Question: which strain along [001] under uniaxial stress brings the mean nearest-neighbour distance of W4Se3S5 (Cm) to 2.4325 Å, within 0.0004 Å? We use PET-MAD-S 1.6+D3(BJ) calculations in UPET to find out. Pick the setting from this list: -1, -0.5, 0, +0.5 and +1 %. Other values cannot be run.

The first run is at +1 %. It gives 2.4376 Å.

The current value is too high. Because stretching a crystal usually moves its atoms apart, the next setting is 0 %. This run gives 2.4357 Å.

That was the right direction, but we are not there yet. Next we run at -0.5 %. It gives 2.4327 Å.

The result at -0.5 % is 2.4327 Å. This is close enough to 2.4325 Å, so we stop here.